This search aims to find which of 8 crystals of space group Cmcm that contain oxygen reaches a band gap of 1.485 eV, to within 0.080 eV. The calculations use PBE in ABINIT, one crystal after another. The crystal structures used here had previously been brought to equilibrium with PBEsol.

The table below lists the mean atomic mass of each candidate, which is already known.

```
candidate,mean atomic mass (u)
LiH2ClO,12.08
CsAuO,115.29
AgH2ClO,32.27
Zr3N2O3,43.71
CsCuO,70.82
Hf3N2O3,76.44
CsLiO,51.95
CsAgO,85.59
```

The choice is guided by a trend seen in earlier results for crystals of space group Cmcm that contain oxygen: those with a higher mean atomic mass mostly have a smaller band gap.

The search starts with Hf3N2O3, which gives 3.349 eV. The value lies above the target. A higher mean atomic mass is needed, and CsAuO, with 115.29 u, gives 1.527 eV. That is within the tolerance, so this crystal is the one the search was looking for, found after two runs.